## How the biaxial strain in the (110) plane can be chosen to give TiVO4 (I-4m2) a required density

Our question concerns TiVO4 (I-4m2): for which biaxial strain in the (110) plane is its density equal to 4.030 g/cm³, within a tolerance of 0.010 g/cm³? We answer it by calculation, using Quantum ESPRESSO 7.5 with PBEsol. Only the settings -2.4, -1.2, 0, +1.2 and +2.4 % are available for the calculations.

The first run, at +1.2 %, gives 4.075 g/cm³. Our result is too high, and we use what is known to decide the next step. As stretching a crystal usually lowers its density, the appropriate setting is +2.4 %. With it we obtain 4.032 g/cm³. With this result the target is met within the tolerance. In total the search required two runs.